### The minimum direct gap of Si7Ge (Amm2) as a function of pressure

The aim here is to find the pressure at which the minimum direct gap of Si7Ge (Amm2) reaches 0.904 eV, within 0.008 eV. The calculations use GLLB-SC in GPAW. We took the crystal structures as relaxed beforehand with PBEsol. Only the settings 0, 1.5, 3, 4.5 and 6 GPa were available for the calculations.

At 1.5 GPa, the first calculation gives 0.984 eV.

The value is above the target. With only one run we cannot tell which direction helps, so we try 0 GPa as well, which gives 1.023 eV.

A linear estimate from the last two runs puts the target near 4.6 GPa, so we run at 4.5 GPa, the closest setting available, and get 0.906 eV.

The result is within the tolerance, so the search is complete after three runs in total.